Searching among crystals of three elements for a prescribed elastic constant C44

Which of 10 crystals of three elements has an elastic constant C44 of 110.7 GPa, within 7.0 GPa? Calculations with PBEsol in VASP answer this, one candidate at a time.

As a starting point, the following table lists the mean nearest-neighbour distance for each candidate, as known from earlier calculations.

```
candidate         structure  mean nearest-neighbour distance (Å)
VFeP           half-Heusler                               2.2877
Si7SnC8               F-43m                               1.9018
MgHgS2               P6_3mc                               2.4773
GaIn5Sb6               P3m1                               2.7781
Si7PbC8               F-43m                               1.9073
K2SeBr6               Fm-3m                               2.8080
CsYS2                  R-3m                               2.9175
CaFeH3     cubic perovskite                               1.8765
AlB2N3                 P3m1                               1.5923
CaRh2P2              I4/mmm                               2.4497
```

Earlier results for crystals of three elements show that those with a larger mean nearest-neighbour distance mostly have a lower elastic constant C44. This guides the choice among the candidates.

A first calculation, for GaIn5Sb6, gives 16.9 GPa. This is too low, so a crystal with a smaller mean nearest-neighbour distance comes next: VFeP, whose mean nearest-neighbour distance is 2.2877 Å. It gives 127.9 GPa. The last two results, read as a straight line, place the target at a mean nearest-neighbour distance of about 2.3637 Å. This points to CaRh2P2, the nearest of the remaining candidates at 2.4497 Å, which gives 79.9 GPa. With the value of 127.9 GPa for VFeP as the nearest result, the search has reached its end. What has been computed so far, read together with the rule that shaped the search, requires a mean nearest-neighbour distance between 2.2877 Å and 2.4497 Å. Among the candidates still untried, none has a mean nearest-neighbour distance in that range.